At which biaxial strain in the (0001) plane does the volume per atom of LiScS2 (P3m1) come to 20.555 Å³, within 0.020 Å³? This is determined by calculations with PBE+D3(BJ) in GPAW 26.7.0. No settings other than 0, +0.5, +1 and +1.5 % can be run.

The first run, at 0 %, gives 20.327 Å³. Status: the value is too low. It is known that stretching a crystal usually gives it more volume. Setting +1 % lies on the side this indicates, and its result is 20.523 Å³. The value moved toward the target without reaching it. A run further on, at +1.5 %, yields 20.607 Å³. The target of 20.555 Å³ lies between the results for +1 % and +1.5 %, which are neighbouring settings, but neither result falls within tolerance. The closest is +1 %, at 20.523 Å³. Linear interpolation between the two reaches the target at about +1.19 %. The search ends without a matching setting.